For WMoTe2Se2 (P3m1), the biaxial strain in the (0001) plane giving a volume per atom of 23.82 Å³ within 0.04 Å³ is located with r2SCAN+rVV10 calculations in the unnamed code. Results can be obtained at 0, +0.75, +1.5 and +2.25 % and at no intermediate or additional settings.

The calculation at +1.5 % yields 23.57 Å³. It is known that stretching a crystal usually gives it more volume. With the current value too low, +2.25 % was therefore chosen next, and 23.83 Å³ was obtained. Since the target is reached within the tolerance, the search is complete. An exact 23.82 Å³ would correspond to about +2.221 %, as interpolated between the runs.